I used PBEsol in the unnamed plane-wave code to find which of 12 crystals of four elements reaches an effective electron mass of 0.136 mₑ. The tolerance was 0.030 mₑ, and each run covered one candidate. Earlier calculations give the band gap of each candidate. Here they are:

| candidate | structure | band gap (eV) |
|---|---|---|
| Li3AlGa2O6 | P-31m | 4.49 |
| LiWAsO6 | Imma | 2.43 |
| Ba2Sn3PbO9 | P4/mmm | 1.06 |
| Ba2ZrGeO6 | Amm2 | 2.13 |
| GaCuSiSe4 | I-4 | 1.42 |
| CsKAs2F12 | P-1 | 5.41 |
| LaLuSc2O6 | R32 | 3.76 |
| CaInAgSe3 | Cm | 0.36 |
| BaCaZr2O6 | I-42m | 3.73 |
| Ba2SrSn3O9 | P4/mmm | 1.00 |
| BaScIO2 | Cmcm | 2.95 |
| AlAuSeS | I2_12_12_1 | 0.61 |

Earlier results for crystals of four elements show that those with a larger band gap mostly have a larger effective electron mass. I used that to choose among the candidates. Ba2Sn3PbO9 came first. Its effective electron mass is 0.210 mₑ. That is too high. So the next candidate has a smaller band gap: AlAuSeS, at 0.61 eV. It gives 0.118 mₑ. That matches the target of 0.136 mₑ. The search ends with this crystal, after two runs.